Target: minimum direct gap = 4.39 eV ± 0.20 eV. Candidates: 10 crystals that contain silicon. Method: SCAN in VASP, one candidate per run. Known mean nearest-neighbour distance of the candidates (earlier calculations):

```
candidate   structure  mean nearest-neighbour distance (Å)
SiGeN2O            Cm                               1.6984
MgSiN2          I-42d                               1.8321
MgSiP2          I-42d                               2.3194
RuSi            P2_13                               2.3798
BaNa2SiSe4      I-42m                               2.5528
Si3Ge             R3m                               2.3597
ZrSi4C5          P3m1                               1.9171
SiO2         I4_1/amd                               1.7578
KScSiO4          P6_3                               1.8485
Si5Ge           I-4m2                               2.3597
```

Earlier results for crystals that contain silicon show that those with a larger mean nearest-neighbour distance mostly have a smaller minimum direct gap. This guides the choice of the next candidate.

The first run, on ZrSi4C5, yields 1.28 eV. Too low. Next: SiGeN2O, with a smaller mean nearest-neighbour distance (1.6984 Å). Result: 4.46 eV. This crystal is the one sought, and the search ends after two runs.